Our task is to find the biaxial strain in the (0001) plane at which AlInO3 (R3m) has a band gap of 2.22 eV, within 0.01 eV. Calculations with PBEsol, run in VASP, will answer it. Only the settings -1.5, -1, -0.5 and 0 % are open to calculation, and no values in between can be tried.

Starting at 0 %, we find 2.15 eV. Starting at an end of the range gave a value that was too low. That leaves a single direction to search in, and the next choice is -1 %. It yields 2.26 eV.

A straight line through the last two runs reaches the target at about -0.64 %. The nearest setting available is -0.5 %, which gives 2.20 eV. Here the search cannot succeed. The target of 2.22 eV falls between the results for the adjacent settings -1 % and -0.5 %, and neither is within the tolerance. The nearer result belongs to -0.5 % and is 2.20 eV. A straight-line estimate puts the target at about -0.67 %.

The table below lists all runs described above, in the order in which they were carried out.

```
strain (%)  band gap (eV)
0                    2.15
-1                   2.26
-0.5                 2.20
```